Aim: to find the biaxial strain in the (0001) plane at which the mean nearest-neighbour distance of Te (P3_121) reaches 2.880 Å, within 0.001 Å. Method: LDA calculations in GPAW. Only the settings 0, +1.2, +2.4 and +3.6 % are available for the calculations.

The first run is made at 0 % and gives 2.891 Å.
The first run used an end setting of the range and its result was too high, so only settings on one side remain. The next is +2.4 %, which gives 2.880 Å.
The result agrees with the target of 2.880 Å to within the tolerance, so the search is complete after two runs.